Aim: find which of 13 crystals of four elements reaches a Debye temperature of 122.38 K, give or take 20.00 K. Method PBEsol, program VASP, one crystal at a time.

The candidates with their known mean atomic mass:

```
candidate,structure,mean atomic mass (u)
AlGa3SbAs3,P3m1,72.8
Mg2HfSnO6,R3,44.2
BaSbPO2,P4/mmm,64.4
SrHf2CdO6,Fm-3m,65.3
Al3In2BN6,P1,33.8
Ca12Si3SnO4,Im-3m,37.4
TiGe2SnO8,Cmmm,36.7
Sc2GaInS6,R3,46.7
In7Sb2As4P,R3m,98.4
Y2AlGaO6,R3,37.1
HfTaNbC3,I4mm,81.4
YScInN3,Pmmm,48.5
K2HgSnTe4,I-42m,113.5
```

Among crystals of four elements, a higher mean atomic mass has mostly gone with a lower Debye temperature in earlier results, so I let the mean atomic mass guide my choice.

For Al3In2BN6, the first candidate, the Debye temperature is 685.69 K. Too high. I switch to a higher mean atomic mass, choosing K2HgSnTe4 at 113.5 u: 134.20 K. This is the crystal I was looking for, and the search ends after two runs.